# The share of Ga replaced by Al required for a set density in Ga3InP4 (Cm)

The task is to determine the share of Ga replaced by Al that brings the density of Ga3InP4 (Cm) to 3.969 g/cm³, allowing a deviation of 0.080 g/cm³. Each run is a PBE calculation in VASP 6.6.1. Consider only 0, 33.3, 66.7 and 100 %, since runs at any other setting are not possible here.

Start with 33.3 %. The result is 3.793 g/cm³. The result falls short of the target. With only one run the direction is unknown, so we calculate at 100 % as well and obtain 3.000 g/cm³. Wrong direction. We try 0 % instead, which gives 4.189 g/cm³. The target 3.969 g/cm³ is bracketed by the adjacent settings 0 % and 33.3 %, but no setting gives a result within the tolerance. Of the two, 33.3 % is closer, at 3.793 g/cm³. A linear estimate places the target at about 19 %.

All runs are tabulated below in the order performed.

```
share replaced (%)  density (g/cm³)
33.3                          3.793
100                           3.000
0                             4.189
```